The task is to find which of 11 crystals of space group Pm has a minimum direct gap of 3.874 eV, give or take 0.100 eV. Each candidate is calculated in turn with PBE+D3(BJ), using GPAW 26.7.0. Before these calculations, each structure was relaxed with another method, PBEsol.

The following table shows the mean atomic mass of each candidate, a property available before the search begins.

```
candidate,mean atomic mass (u)
Si5GeN8,23.22
Ga3InAs3P,72.47
In4TeSeS2,91.25
Al5GaP6,32.54
Cd8Se7S,92.76
Mg4Se3S,45.77
Al5GaSb6,77.93
Si2GeN4,26.40
CdGeH2O4,31.38
AlGaIn6N8,56.11
Al5GaAs6,54.51
```

In earlier results for crystals of space group Pm, the mean atomic mass and the minimum direct gap have mostly moved in opposite directions, so that a higher mean atomic mass meant a smaller minimum direct gap. The search follows this trend.

First in line is Si5GeN8, with a result of 4.268 eV. The result is above the target. Turning to a crystal with a higher mean atomic mass, we pick CdGeH2O4 (31.38 u) and get 1.470 eV. A straight line through the last two results puts the target at a mean atomic mass of about 24.37 u. Of the candidates left, Si2GeN4 comes nearest (26.40 u), and it gives 3.881 eV. With this, the target of 3.874 eV is met within the tolerance, and the search among the crystals is over.